### Target electron affinity in films that contain arsenic: candidate search

Search among 14 films that contain arsenic for an electron affinity of 4.15 eV, within 0.02 eV. Method: MS2 in VASP, one candidate per run. The calculations use structures relaxed earlier with PBEsol. For each candidate, the band gap is already available from earlier calculations. Values are listed below.

<table>
<tr><th>candidate</th><th>crystal structure</th><th>film</th><th>band gap (eV)</th></tr>
<tr><td>Al2GaIn3As3P3(010)</td><td>Cm</td><td>18.4 Å</td><td>1.29</td></tr>
<tr><td>AlAs(110)</td><td>zinc blende</td><td>14.1 Å</td><td>1.12</td></tr>
<tr><td>In3SbAsP(11-20)</td><td>P3m1</td><td>6.5 Å</td><td>0.42</td></tr>
<tr><td>AlIn4AsP4(11-20)</td><td>R3m</td><td>8.3 Å</td><td>1.50</td></tr>
<tr><td>AlGa4AsP4(100)</td><td>Imm2</td><td>7.8 Å</td><td>1.36</td></tr>
<tr><td>AlIn2SbAs2(11-20)</td><td>P3m1</td><td>8.7 Å</td><td>1.15</td></tr>
<tr><td>Al3In2As5(100)</td><td>Imm2</td><td>4.1 Å</td><td>1.99</td></tr>
<tr><td>Ge15As2N18(0001)</td><td>–</td><td>8 Å, As at the surface</td><td>1.22</td></tr>
<tr><td>Al2SbAs(11-20)</td><td>P3m1</td><td>10.4 Å</td><td>1.28</td></tr>
<tr><td>Al2In3As4N(010)</td><td>R3m</td><td>8.1 Å</td><td>0.92</td></tr>
<tr><td>CdGeAs2(110)</td><td>I-42d</td><td>8.4 Å</td><td>0.69</td></tr>
<tr><td>AlBBiAs(11-20)</td><td>R3m</td><td>7.9 Å</td><td>0.70</td></tr>
<tr><td>Al6SbAs3P2(010)</td><td>Cm</td><td>18.1 Å</td><td>0.96</td></tr>
<tr><td>Al5As4P(100)</td><td>I-4m2</td><td>8.0 Å</td><td>1.44</td></tr>
</table>

The choice relies on earlier results for films that contain arsenic: where the band gap is larger, the electron affinity is mostly smaller.

AlAs(110) is calculated first: 4.51 eV.

A candidate with a larger band gap should bring the value down. The next one is AlIn4AsP4(11-20), whose band gap is 1.50 eV, and it gives 3.96 eV.

Linear estimate: target at band gap ≈ 1.37 eV. The closest remaining candidate, AlGa4AsP4(100) at 1.36 eV, gives 4.17 eV.

This is the crystal that was sought. The search ends.